### H2C3S2 (P2_1/c): finding the pressure that gives the wanted lattice parameter c

This report tracks a search: we vary the pressure for H2C3S2 (P2_1/c) until its lattice parameter c reaches 17.261 Å within 0.050 Å, calculating with rVV10 in the unnamed plane-wave code. We restrict the search to 0, 1.5, 3, 4.5 and 6 GPa, since the setup allows runs at these settings only.

At 0 GPa, the first calculation yields 17.876 Å. The current value is too high, and pressure usually shortens the lattice parameters. The next run therefore uses 1.5 GPa and returns 17.519 Å.

A linear estimate from the last two runs puts the target near 2.6 GPa. We run the nearest available setting, 3 GPa, and get 17.293 Å. That meets the tolerance, and the search for 17.261 Å ends here.